Which of 10 crystals of three elements reaches a minimum direct gap of 5.487 eV, within 0.080 eV? To answer this, I computed the minimum direct gap of one candidate at a time with LDA in GPAW. The structures used here had been relaxed with r2SCAN in advance.

For all candidates the mean atomic mass is available beforehand. I list it in the following table.

| candidate | structure | mean atomic mass (u) |
|---|---|---|
| AlPO4 | C222_1 | 20 |
| In4CO4 | Cmc2_1 | 59 |
| Pb2TeSe | P4mm | 155 |
| GaAsS4 | I-4 | 45 |
| Na4SnO3 | Cc | 32 |
| NaSbS2 | C2/m | 52 |
| Ca3SeS2 | P-6m2 | 44 |
| Hf3Si5C8 | P-4 | 48 |
| Mg2SeS | Pmmn | 40 |
| Sr2CaTe3 | P-3m1 | 100 |

Among crystals of three elements, a higher mean atomic mass has in earlier calculations mostly gone together with a smaller minimum direct gap, and I relied on this to choose the next candidate.

I started the search with NaSbS2, whose minimum direct gap came out as 0.354 eV.

That is too low. Moving to a lower mean atomic mass, I calculated Na4SnO3, whose mean atomic mass is 32 u, and found 1.999 eV.

Since the result is below the target, the next candidate was AlPO4, with a lower mean atomic mass of 20 u. This gave 5.477 eV.

This agrees with 5.487 eV within the tolerance, so no further candidates needed to be examined.